Among 12 films with (10-10) faces that contain chlorine, the task is to find one with an electron affinity of 1.257 eV, within 0.100 eV. Candidates were run with PBEsol in GPAW, one by one. Earlier calculations give the following values of band gap for the candidates.

```
candidate,crystal structure,film,band gap (eV)
AgCl(10-10),wurtzite,14.5 Å,1.39
CuCl(10-10),wurtzite,6.4 Å,1.34
LiAgCl2(10-10),R-3m,5.4 Å,2.47
Zn6As3BrCl2(10-10),P31m,12.3 Å,0.62
CsRbCl2(10-10),P-3m1,12.0 Å,4.53
Ba3Cl5F(10-10),–,"14 Å, F at the surface",4.79
CsMgCl3(10-10),P6_3/mmc,12.5 Å,5.15
BaCl2(10-10),–,"14 Å, Cl at the surface",4.59
KTlCl2(10-10),P-3m1,3.7 Å,3.34
Ba3BrCl5(10-10),–,"14 Å, Br at the surface",4.37
CsICl2(10-10),R-3m,7.2 Å,2.14
Ba3ICl5(10-10),–,"14 Å, I at the surface",3.51
```

For films with (10-10) faces that contain chlorine, previous calculations suggest a simple rule: where the band gap is larger, the electron affinity is mostly smaller. The next candidate is picked accordingly.

The search begins with Ba3ICl5(10-10), which gives 2.913 eV. Since the value is too high, the next candidate should have a larger band gap. That is CsMgCl3(10-10), at 5.15 eV, and it yields 1.076 eV. The last two results, joined by a straight line, suggest a band gap of about 4.99 eV. The nearest candidate still available is Ba3Cl5F(10-10) at 4.79 eV. It gives 2.047 eV. No match found. The guiding rule and the data gathered point to a band gap from 4.79 eV to 5.15 eV, and none of the remaining candidates has one in that interval. Closest so far: CsMgCl3(10-10), with 1.076 eV.